Among 13 crystals that contain oxygen, a crystal with a volume per atom of 15.8 Å³, within 0.3 Å³, is sought. The candidates are calculated individually with r2SCAN+rVV10 in the unnamed code.

The mean atomic mass of each candidate is already known and is listed below.

```
candidate  structure  mean atomic mass (u)
ZrTiZn2O6         R3                  36.6
ScIn3O6           R3                  48.5
WMo3O12           P4                  41.5
MoSO          P4/nmm                  48.0
TaPb2BiO6       Amm2                  90.0
Bi2SeO5         Aem2                  72.1
Ba2TiPbO6       Amm2                  62.6
AlInO3      P6_3/mmc                  38.0
MgSiO3        P2_1/c                  20.1
MgSc3O         Pm-3m                  35.0
Mg2ZnO3         Immm                  27.0
La2HfPbO6        R-3                  76.0
VO             Pm-3m                  33.5
```

Earlier results for crystals that contain oxygen show that those with a higher mean atomic mass mostly also have a larger volume per atom. This relation guides the choice of the next candidate. The first result, for Mg2ZnO3, is 9.4 Å³. The result is too low, so a crystal with a higher mean atomic mass is taken next: La2HfPbO6, with a mean atomic mass of 76.0 u. It gives 15.9 Å³. With this result inside the tolerance, the crystal is identified and the search stops.